**The Fermi velocity of crystals that contain molybdenum and how to select by it**

We want to find, among 10 crystals that contain molybdenum, a crystal with a Fermi velocity of 4.44 ×10⁵ m/s, allowing 0.10 ×10⁵ m/s either way. The Fermi velocity is calculated one candidate after another with PBEsol in FLEUR. We begin with the mean atomic mass, already known for each candidate and collected in the table.

<table>
<tr><th>candidate</th><th>mean atomic mass (u)</th></tr>
<tr><td>RuMoN2 (P-3m1)</td><td>56.3</td></tr>
<tr><td>PtRhMo2 (P4mm)</td><td>122.5</td></tr>
<tr><td>TiMo (CsCl type)</td><td>71.9</td></tr>
<tr><td>Mo2SiP (P-6m2)</td><td>62.7</td></tr>
<tr><td>WMoN2 (P-3m1)</td><td>77.0</td></tr>
<tr><td>WMo2 (I4/mmm)</td><td>125.2</td></tr>
<tr><td>Ru3Mo (Imm2)</td><td>99.8</td></tr>
<tr><td>Al2Mo (CdI2 type)</td><td>50.0</td></tr>
<tr><td>Ti2RuMo (P4/mmm)</td><td>73.2</td></tr>
<tr><td>CoRuWMo (Pmmm)</td><td>109.9</td></tr>
</table>

For crystals that contain molybdenum, earlier results indicate that mean atomic mass and Fermi velocity mostly rise together: those with a higher mean atomic mass tend to have a higher Fermi velocity. We let this steer the search.

For Ru3Mo, our first candidate, the result is 4.96 ×10⁵ m/s.

Since the result is too high, we choose WMoN2, whose mean atomic mass of 77.0 u is lower. The calculation gives 7.39 ×10⁵ m/s.

With WMoN2 the value moved the wrong way, which shows that the mean atomic mass is not the only thing that matters. We carry on. We are above the target and therefore move to a lower mean atomic mass. For Al2Mo, at 50.0 u, we find 4.28 ×10⁵ m/s.

If the last two results are joined by a straight line, the target falls at a mean atomic mass of about 51.4 u. The remaining candidate closest to this is RuMoN2, with 56.3 u, and we find 3.87 ×10⁵ m/s.

The step to RuMoN2 went against the rule of thumb and away from the target. The mean atomic mass alone does not settle the matter, so we go on. Since the result is too low, we choose TiMo, whose mean atomic mass of 71.9 u is higher. The calculation gives 4.37 ×10⁵ m/s.

This is the crystal we were looking for, and it took five runs to find it.